The mean nearest-neighbour distance of HfMoSi2C4 (P3m1) is to reach 1.931 Å, within 0.001 Å, by a suitable choice of biaxial strain in the (0001) plane. Calculations with r2SCAN in the unnamed plane-wave code find it. The search is restricted to -3, -2, -1 and 0 %, since no other settings can be run.

A first run at -2 % yields 1.935 Å. Because stretching a crystal usually moves its atoms apart, a result that is too high calls for -3 % next. It gives 1.931 Å. This matches 1.931 Å within the tolerance, which ends the search.